At which biaxial strain in the (0001) plane does the band gap of MgZn4S5 (R3m) come to 1.887 eV, within 0.020 eV? This is determined with LDA in VASP. Calculations are available for 0, +1, +2 and +3 % only.

At 0 %, the first run yields 2.199 eV.

Since the value at the extreme setting was already too high, the search is limited to the settings on one side. +2 % is tried next and gives 2.001 eV.

A straight line through the last two runs reaches the target at about +3.2 %. The nearest available setting, +3 %, gives 1.878 eV.

With this, the tolerance is satisfied. In total, three runs were made.